Searching crystals of two elements for a crystal with a chosen density

The task is to pick out, among 12 crystals of two elements, one with a density of 6.418 g/cm³, within 0.300 g/cm³. Each candidate is calculated in turn with MACE-MPA-0 in MACE 0.3.16. The following table gives the known mean atomic mass for every candidate.

| candidate | structure | mean atomic mass (u) |
|---|---|---|
| IrRu5 | P-6m2 | 116.3 |
| NiW3 | Fm-3m | 152.6 |
| CuF2 | P4_2/mnm | 33.8 |
| PtS | P4_2/mmc | 113.6 |
| Mn2Al | I4/mmm | 45.6 |
| RhSi | Pnma | 65.5 |
| Ni3Ag2 | R-3m | 78.4 |
| LaAg | CsCl type | 123.4 |
| NiBi4 | P4/nbm | 178.9 |
| NbCu | CsCl type | 78.2 |
| TiPd5 | F-43m | 96.7 |
| CrN | rock salt | 33.0 |

The choice is guided by a trend seen in earlier results for crystals of two elements: those with a higher mean atomic mass mostly have a higher density as well. The calculation begins with TiPd5 and returns 9.785 g/cm³. Being too high, the result points towards a lower mean atomic mass, so Mn2Al is tried next. Its mean atomic mass is 45.6 u, and it yields 6.491 g/cm³. This result is close enough to the target of 6.418 g/cm³, which makes this crystal the one sought.